# The defect formation energy across point defects in crystals that contain oxygen: locating a target value

Sequential WC calculations in SIESTA are used to identify, among 11 point defects in crystals that contain oxygen, a crystal with a defect formation energy of 1.93 eV within 0.30 eV.

Earlier calculations give the outward shift of the neighbours of each candidate:

| candidate | crystal structure | defect | mean outward shift of neighbours (Å) |
|---|---|---|---|
| Hf3GeO8 | P-43m | Hf vacancy, cell of 23 atoms | 0.13 |
| SrCaC2O6 | Pmc2_1 | Ca vacancy, cell of 39 atoms | 0.20 |
| Mg3Zn2CdO6 | P3m1 | Mg vacancy (site 2 of 3), cell of 35 atoms | 0.19 |
| MgZn2O3 | C2/m | Zn vacancy (site 2 of 2), cell of 23 atoms | 0.12 |
| LaNbO4 | I4_1/a | O vacancy, cell of 23 atoms | -0.08 |
| Ti3PbO8 | Cmmm | O vacancy (next to 1 Pb and 2 Ti), cell of 23 atoms | -0.04 |
| LiO | P-62m | Li vacancy (site 2 of 2), cell of 35 atoms | 0.10 |
| InGaZnO4 | R3m | Ga vacancy, cell of 27 atoms | 0.14 |
| TiSiO4 | F-43m | Si-on-Ti antisite, cell of 24 atoms | -0.14 |
| Zn2SiO4 | I-42d | Zn vacancy, cell of 27 atoms | 0.05 |
| MgZnO2 | P4/mmm | Mg-on-Zn antisite, −0.75% biaxial strain in the (001) plane, cell of 32 atoms | -0.02 |

The selection is guided by earlier results for point defects in crystals that contain oxygen: in these, outward shift of the neighbours and defect formation energy mostly increase together. The first candidate, the O vacancy in LaNbO4, gives a defect formation energy of 6.27 eV. The next candidate, the Si-on-Ti antisite in TiSiO4, has a smaller outward shift of the neighbours of -0.14 Å, chosen because the last result was too high. Its result is 1.87 eV. The crystal therefore matches the target of 1.93 eV within tolerance, after two runs.